Finding the strain along [010] under uniaxial stress that gives In8Te6SeS (Cmm2) a chosen volume per atom

For In8Te6SeS (Cmm2), the task is to locate the strain along [010] under uniaxial stress that gives a volume per atom of 32.80 Å³, with a tolerance of 0.04 Å³. The runs are done with PET-OMat-S in UPET. It is worth keeping in mind that the runs are limited to a fixed set of settings, namely -1.5, 0, +1.5 and +3 %.

A first calculation at 0 % yields 32.51 Å³. Our current result is too low. We know from physics that stretching a crystal usually gives it more volume. This points to +3 % as the next setting, and the calculation gives 33.10 Å³.

The linear estimate from the last two runs is about +1.5 %. The nearest available setting is +1.5 %, and there the value is 32.81 Å³. With this value inside the tolerance, the search is complete after three runs.